## Finding the right biaxial strain in the (001) plane for the volume per atom of CdTe (zinc blende)

Our aim was to tune the biaxial strain in the (001) plane until the volume per atom of CdTe (zinc blende) came within 0.020 Å³ of 33.648 Å³. All runs were done in SIESTA 5.4.2 with LDA. Our choice was restricted to the settings we could actually run, which were 0, +1, +2 and +3 %.

The first run, at +1 %, gives 33.376 Å³. Our current value is too low. From physics we expect that stretching a crystal usually gives it more volume. Following that, we chose +3 %, and it gave 33.653 Å³. This is close enough to 33.648 Å³, and we are done after two runs.